Using LDA in Quantum ESPRESSO, the formation energy is calculated candidate by candidate until one of the 9 crystals of space group R-3m comes within 0.0800 eV/atom of −0.6512 eV/atom.

Below, each candidate is shown with its mean atomic mass, which is available in advance.

```
candidate   mean atomic mass (u)
Cu4Pt                         90
ScSiO                         30
Ta3NbC4                       85
Hf2VB6                        53
In2CuIrSn2                   120
ZrTaSi2                       82
Y2Sc3N5                       38
Y2Sc5N7                       36
CoPdO2                        49
```

Guided by earlier results for crystals of space group R-3m, the search assumes that a higher mean atomic mass mostly means a higher formation energy.

First in line is Y2Sc5N7, with a formation energy of −2.2396 eV/atom. Too low. The search turns to Ta3NbC4, whose mean atomic mass of 85 u is higher, and finds −0.6699 eV/atom. This crystal is the one that was looked for, found after two runs.